## Search among crystals that contain ruthenium for a crystal with a prescribed minimum direct gap

Among 9 crystals that contain ruthenium, we searched for one with a minimum direct gap of 0.561 eV, within 0.040 eV, calculating one candidate at a time with the unnamed code at the PBE level. Table entries below give the mean nearest-neighbour distance of each candidate as known from earlier calculations.

```
candidate        structure  mean nearest-neighbour distance (Å)
VRuSb         half-Heusler                                 2.62
Ba2Sr2RuMoO8          Amm2                                 2.18
RuS2                  Pa-3                                 2.27
TaRuSb        half-Heusler                                 2.68
Ru4Si3Ge              P2_1                                 2.41
RuP2                  Pnnm                                 2.29
RuSi                 P2_13                                 2.39
RuAs2                 Pnnm                                 2.46
NbRuSb        half-Heusler                                 2.68
```

For crystals that contain ruthenium, earlier results indicate that the minimum direct gap is mostly larger where the mean nearest-neighbour distance is larger. We use this to guide the choice.

The search starts with VRuSb, which yields a minimum direct gap of 1.041 eV.

With the result above the target, we turned to RuAs2, whose mean nearest-neighbour distance of 2.46 Å is smaller, and found 0.781 eV.

A linear estimate from the last two results places the target near a mean nearest-neighbour distance of 2.32 Å. The closest remaining candidate is RuP2, with 2.29 Å. It gives 0.957 eV.

Contrary to the rule of thumb, the result for RuP2 moved away from the target, which shows that the mean nearest-neighbour distance alone does not determine the outcome. Being too high, this led us to a candidate with a smaller mean nearest-neighbour distance, namely Ba2Sr2RuMoO8 (2.18 Å), for which the calculation gives 0.570 eV.

The search therefore ends with this crystal, which is the one that was sought.